**Search among sulfur vacancies for a given defect formation energy**

Among 11 sulfur vacancies, one with a defect formation energy of 2.128 eV, within 0.060 eV, is sought. Each candidate gets its own PBE+D3(BJ) calculation in the unnamed code.

The candidates, with maximum shift of a host atom as known from earlier calculations:

| candidate | crystal structure | defect | max. shift of a host atom (Å) |
|---|---|---|---|
| NbMoSe2S2 | P3m1 | S vacancy (next to 3 Mo), cell of 23 atoms | 0.060 |
| Sn2SeS3 | Cm | S vacancy (site 2 of 3), +0.75% biaxial strain in the (100) plane, cell of 35 atoms | 0.585 |
| WSeS | P3m1 | S vacancy (site 4 of 4), cell of 35 atoms | 0.042 |
| Nb2SeS3 | P3m1 | S vacancy (site 4 of 6), cell of 35 atoms | 0.559 |
| HfNb2SnS8 | P3m1 | S vacancy (site 2 of 8), cell of 47 atoms | 0.029 |
| NbW3S8 | Pmm2 | S vacancy (site 3 of 4), cell of 23 atoms | 0.095 |
| In2SeS | Cm | S vacancy (site 1 of 4), cell of 31 atoms | 0.455 |
| Ga3InSe2S2 | P3m1 | S vacancy (next to 3 Ga), cell of 31 atoms | 0.128 |
| TaMoSe2S2 | P-6m2 | S vacancy, cell of 23 atoms | 0.378 |
| WMo3S8 | Pmm2 | S vacancy (site 1 of 4), cell of 23 atoms | 0.041 |
| HfSn3S8 | Cm | S vacancy (site 8 of 8), cell of 23 atoms | 0.585 |

Earlier results for sulfur vacancies show that those with a larger maximum shift of a host atom mostly have a lower defect formation energy. This guides the choice.

1. The S vacancy in NbW3S8 is calculated first and gives 3.340 eV.
2. Since the value is too high, the S vacancy in Nb2SeS3 is tried next for its larger maximum shift of a host atom of 0.559 Å. It gives 2.625 eV.
3. That is too high, so the next candidate should have a larger maximum shift of a host atom: the S vacancy in Sn2SeS3, with 0.585 Å, which gives 2.086 eV.

The search ends here, with this crystal as the answer.